Target volume per atom of Ga2InN3 (Cm) by varying the biaxial strain in the (001) plane

At which biaxial strain in the (001) plane does the volume per atom of Ga2InN3 (Cm) reach 12.71 Å³, within 0.02 Å³? Calculations with PET-OMAD-S in UPET answer this. We can run at -3, -2, -1 and 0 % and at no other setting.

Starting at -2 %, we obtain 12.42 Å³. Because stretching a crystal usually gives it more volume, a result that is too low points to 0 %. That run gives 12.71 Å³. That is within tolerance, so no further run is needed. The search took two runs.